Calculations with PBE in VASP 6.6.1 are used to track down the strain along [110] under uniaxial stress at which the density of BaMnSb2 (I4/mmm) comes to 5.912 g/cm³, allowing a margin of 0.004 g/cm³. Because runs can only be performed at -1.5, -0.75, 0, +0.75 and +1.5 %, the question comes down to choosing among these settings.

To begin with, a run at 0 % gives 5.890 g/cm³.

It is known that stretching a crystal usually lowers its density. Since the value found so far is too low, the search shifts accordingly to −0.75 %, where the result is 5.912 g/cm³.

This result is close enough to the target of 5.912 g/cm³, and the search stops.